# Search over thickness of a film with (11-20) faces for a target mean nearest-neighbour distance in AlInSbAs (P3m1)

Calculations with HSE06 in the unnamed code were used to determine at which thickness of a film with (11-20) faces the mean nearest-neighbour distance of AlInSbAs (P3m1) comes to 2.538 Å, within 0.002 Å. Runs are available at 4.3, 8.6, 13 and 17.3 Å and at no other settings, which means the setting in question can only be one of these.

Starting at 4.3 Å, the calculation gives 2.508 Å. With the first run placed at an extreme setting and its result too low, the remaining choices all lay on one side of it. The search therefore continued with 8.6 Å, and the result there was 2.539 Å. That is close enough to 2.538 Å to fall within the tolerance, and no further runs were needed.